Target for this search: a volume per atom of 12.98 Å³, within 0.90 Å³, among 11 crystals that contain magnesium. Candidates are calculated in turn with PBE in VASP.

Below, each candidate is listed with its known mean atomic mass.

```
candidate           mean atomic mass (u)
Mg2Cd4Se5S (P3m1)                  77.10
MgFeB4 (P6/mmm)                    20.57
MgZn5Cd2Te8 (P3m1)                 99.80
SrMgPt6O8 (Pm-3)                   88.15
Mg4Zn3O7 (Imm2)                    28.95
Mg2Hg2Te3Se (Cm)                  113.95
MgCd3Te2S2 (P3m1)                  85.11
Mg2ZnCd3O6 (Cm)                    45.60
Mg3Cd3Se4S2 (Cm)                   65.85
Mg4Ni3Ge (R32)                     43.24
MgZn2HgO4 (P3m1)                   52.46
```

In earlier results for crystals that contain magnesium, mean atomic mass and volume per atom mostly rise together: a higher mean atomic mass goes with a larger volume per atom. This guides the choice.

The first candidate is MgFeB4, with a volume per atom of 8.59 Å³. Too low. Next is Mg4Zn3O7, whose mean atomic mass of 28.95 u is higher, with a result of 9.86 Å³. Next, MgZn2HgO4 is chosen, since its mean atomic mass of 52.46 u lies nearest to the 49.54 u given by a straight line through the last two results. It gives 13.63 Å³. Here the result is within the tolerance around the target 12.98 Å³, so this is the crystal sought.